The question here is what biaxial strain in the (001) plane brings the density of Zr3HfC4 (P4/mmm) to 8.15 g/cm³, within 0.01 g/cm³. Runs with PBEsol in VASP are used to find it. The settings covered by the runs are -1, -0.5, 0, +0.5 and +1 %. No other settings can be checked with this data.

The search starts at −1 %, where the result is 8.37 g/cm³. The current value is too high, and stretching a crystal usually lowers its density. The search therefore moves to 0 %, which gives 8.24 g/cm³. The last two runs define a straight line that meets the target at about +0.69 %. The nearest setting available is +0.5 %, where the calculation gives 8.17 g/cm³. The direction was right, but the step was too short. The next run, at +1 %, gives 8.11 g/cm³. No available setting gives a result close enough to 8.15 g/cm³. The target lies between the results of two neighbouring settings, +0.5 % and +1 %, and neither is within the tolerance. +0.5 % comes closest, with 8.17 g/cm³. On a straight line between the two results, the target falls at about +0.67 %.

All runs from this section appear in the table that follows, listed in the order they were made.

```
strain (%)  density (g/cm³)
−1                     8.37
0                      8.24
0.5                    8.17
1                      8.11
```